# Choice of biaxial strain in the (0001) plane for a target mean nearest-neighbour distance in NaInSe2 (R-3m)

For NaInSe2 (R-3m) I look for the biaxial strain in the (0001) plane that brings the mean nearest-neighbour distance to 2.8913 Å within 0.0020 Å. The runs are PBE+rVV10L calculations done in VASP. I can only run calculations at the following settings: 0, +1.2, +2.4 and +3.6 %.

Beginning with 0 %, I get 2.8497 Å.

Because stretching a crystal usually moves its atoms apart, a value that is too low tells me which side to search. I choose +2.4 % and obtain 2.8774 Å.

A straight line through the last two runs reaches the target at about +3.6 %. The nearest setting available is +3.6 %, which gives 2.8914 Å.

So +3.6 % is the answer, with 2.8914 Å, reached in three runs.